Tuning the lattice parameter b of Fe2CoNi (Cm) by pressure

Calculations with EAM in LAMMPS are used to find the pressure that gives Fe2CoNi (Cm) a lattice parameter b of 2.4997 Å, with a tolerance of 0.0030 Å. Runs are available at 0, 2.5, 5 and 10 GPa and at no intermediate or further settings.

A first run at 0 GPa results in 2.5131 Å. The result so far is too high. Since pressure usually shortens the lattice parameters, the next run used 5 GPa, which gave 2.4846 Å. From the last two runs, a linear estimate gives roughly 2.4 GPa. The next run is therefore at 2.5 GPa, the nearest possible setting, and gives 2.4979 Å. Since this is close enough to 2.4997 Å, the search is complete.